Using the pressure to reach a target minimum direct gap for LiAgSb2F12 (R-3m)

Using HSE06@PBE in GPAW, we will search for the pressure at which the minimum direct gap of LiAgSb2F12 (R-3m) comes to 3.656 eV, allowing a deviation of 0.001 eV. As a preparation step, all crystal structures were relaxed with PBEsol. You cannot pick any value you like here. Runs are possible at 0, 2.5, 5, 7.5 and 10 GPa, and at no other settings.

The first calculation, at 0 GPa, gives 3.845 eV.

With the first run at the end of the range and its value too high, the settings on one side are all that is left. The run with 5 GPa gives 3.670 eV.

The direction was right, yet the step was too small. Going on to 7.5 GPa gives 3.656 eV.

At 7.5 GPa the result of 3.656 eV meets the target, and the search ends after three runs.